Finding the pressure at which ZrZn2 (cubic Laves) reaches a given density

ZrZn2 (cubic Laves): which pressure gives a density of 7.837 g/cm³, to within 0.020 g/cm³? Calculations with MACE-MPA-0 in MACE should answer this. Calculations are limited to the settings 0, 2.5, 5 and 7.5 GPa.

Began at 0 GPa and got 7.360 g/cm³. The result is too low, and pressure raises the density. Moved to 5 GPa accordingly, which gives 7.694 g/cm³. The last two runs, joined by a straight line, meet the target at roughly 7.1 GPa. Using 7.5 GPa, the nearest available, gives 7.838 g/cm³. That meets the target of 7.837 g/cm³ within tolerance. No further runs needed.